For ZrO2 (Pca2_1), we look for the share of Zr replaced by Hf that gives a lattice parameter c of 5.1467 Å, accepting a deviation of 0.0040 Å. The runs are done with MACE 0.3.16 at the MACE-MPA-0+D3(BJ) level. No settings other than 0, 25, 50, 75 and 100 % can be used for a run.

We start at 25 % and obtain 5.1242 Å.

Too low. To learn the direction, we make a second run at 50 %, which yields 5.1005 Å.

A straight line through the two latest points gives about 1 %. We run the nearest available setting, 0 %, and get 5.1447 Å.

Since this value is within the tolerance, we stop here, after three runs.